For YCu (CsCl type), the share of Cu replaced by Au is sought at which the transverse speed of sound comes to 2.07 km/s within 0.03 km/s. The runs use PET-OMAD-S in UPET. Calculations are available only at the following settings: 0, 33.3, 66.7 and 100 %.

A first run is made at 100 %. It gives 1.80 km/s. Since the first run sat at the edge of the available settings and fell short, the next run uses 33.3 % from the remaining side. The result is 2.05 km/s. The value falls inside the tolerance around the target, 2.07 km/s, and the search ends.